The target is a volume per atom of 7.051 Å³ ± 0.010 Å³ for BeO (wurtzite). The biaxial strain in the (10-10) plane is varied and each setting is evaluated with PBEsol in VASP 6.6.1. Calculations are available only at the following settings: 0, +0.8, +1.6 and +2.4 %.

At +0.8 %, the initial calculation yields 6.972 Å³. The result so far is too low. Given that stretching a crystal usually gives it more volume, +2.4 % is chosen next and yields 7.142 Å³.

Taking the last two results as linear gives about +1.54 % for the target. The nearest available setting is +1.6 %, with 7.057 Å³. This lies within the tolerance, and the search ends.